## Which of the films with (311) faces has the wanted work function

The question is which of 9 films with (311) faces has a work function of 3.7 eV to within 0.1 eV. The work function is obtained candidate by candidate from PBEsol calculations in VASP.

From earlier calculations, the mean nearest-neighbour distance of each candidate is already known, and the values are listed below.

| candidate | crystal structure | film | mean nearest-neighbour distance (Å) |
|---|---|---|---|
| Au2Ge3Sn(311) | – | 8 Å, Sn at the surface | 2.61 |
| Ti2Al7(311) | – | 11 Å, Ti at the surface | 2.71 |
| CoSi2(311) | fluorite | 8.0 Å | 2.28 |
| InAu2Ge3(311) | – | 8 Å, In at the surface | 2.60 |
| Al2Pd(311) | antifluorite | 7.1 Å | 2.48 |
| AuGe2(311) | – | 8 Å, Ge at the surface | 2.58 |
| Pd(311) | fcc | 10.5 Å | 2.68 |
| Mg(311) | fcc | 5.4 Å | 3.05 |
| Cu(311) | fcc | 10.7 Å | 2.47 |

Since earlier results for films with (311) faces show that a larger mean nearest-neighbour distance mostly comes with a smaller work function, we choose the next candidate with this in mind. We start with Au2Ge3Sn(311) and obtain a work function of 4.4 eV. The value is too high. A larger mean nearest-neighbour distance should help, so we take Mg(311), whose mean nearest-neighbour distance is 3.05 Å, and obtain 3.7 eV. This is the crystal we were looking for, so the search ends here after two runs.